This section describes a search for the biaxial strain in the (001) plane that brings the volume per atom of TlAuSe2 (I-4m2) to 25.84 Å³, within 0.02 Å³. All runs use r2SCAN in VASP 6.6.1. The set of admissible settings is restricted to -1, -0.5, 0, +0.5 and +1 %.

An initial calculation at 0 % yields 25.90 Å³. At this stage the result is too high. It is known that stretching a crystal usually gives it more volume. The search therefore moves to -1 %, where the calculated value is 25.70 Å³. A straight line through the last two runs reaches the target at about -0.30 %. The nearest available setting is -0.5 %, which gives 25.80 Å³. For the neighbouring settings -0.5 % and 0 %, the calculated values enclose the target of 25.84 Å³. Neither is within the tolerance, so the search closes without a result. The closest value, 25.80 Å³, belongs to -0.5 %, and a linear estimate places the target near -0.30 %.